Here we search for the share of In replaced by Al that brings the transverse speed of sound of InN (zinc blende) to 4.55 km/s, to within 0.10 km/s. Each trial is a calculation with PBEsol in VASP 6.6.1. Only 25, 50, 75 and 100 % are available as settings for the runs, and any answer must be chosen from among them.

At 25 %, the starting point of the search, the result is 3.20 km/s.

Since the first run sat at the edge of the available settings and its value was too low, all remaining candidates lie on one side. Of these, 75 % comes next, and it gives 4.62 km/s.

The result lies within the tolerance, which means the search is finished. Reaching 4.55 km/s took two runs.